### Tuning the minimum direct gap of Ta2Pt3Se8 (Pbam) by biaxial strain in the (001) plane

We search for the biaxial strain in the (001) plane that brings the minimum direct gap of Ta2Pt3Se8 (Pbam) to 1.934 eV ± 0.004 eV, using PBE0@PBE in GPAW. The calculations start from structures that had already been relaxed with PBEsol. Calculations are available only at -3, -2, -1 and 0 %.

The first run, at -1 %, gives 1.921 eV.

This is too low, and one run does not show which way to go. A second run at -2 % gives 1.888 eV.

The step went the wrong way, so we try the other side, at 0 %, and obtain 1.934 eV.

With the result this close to 1.934 eV, within the tolerance, no further runs are needed. The search took three runs.